At what biaxial strain in the (0001) plane does the mean nearest-neighbour distance of Ti2O (CdI2 type) equal 2.129 Å to within 0.001 Å? This is determined by PBE calculations in VASP 6.6.1. Runs can be performed at -4.5, -3, -1.5 and 0 %, and at no other setting.

At 0 % the calculation yields 2.146 Å. The setting −3 % is chosen next, since the value so far is too high and stretching a crystal usually moves its atoms apart. The calculation at −3 % gives 2.135 Å. Assuming a straight line through the last two results, the target lies near −4.6 %. The run is made at the closest available setting, −4.5 %, and gives 2.129 Å. The deviation from 2.129 Å is within the tolerance. The search is complete after three runs.